This section searches for the pressure that brings the mean nearest-neighbour distance of La4NiPdO8 (C2/m) to 2.1300 Å, to within 0.0010 Å, using PET-OMat-S calculations in UPET 0.3.1. Only the settings 0, 1.5, 3 and 4.5 GPa are available for runs.

Starting at 1.5 GPa, the calculation gives 2.1367 Å. Here the value is too high, and pressure usually brings the atoms closer together. This points to 3 GPa as the next setting, which yields 2.1297 Å. This is within the tolerance of the target, so the search ends after two runs. By interpolation between the runs, the setting for exactly 2.1300 Å is about 2.94 GPa.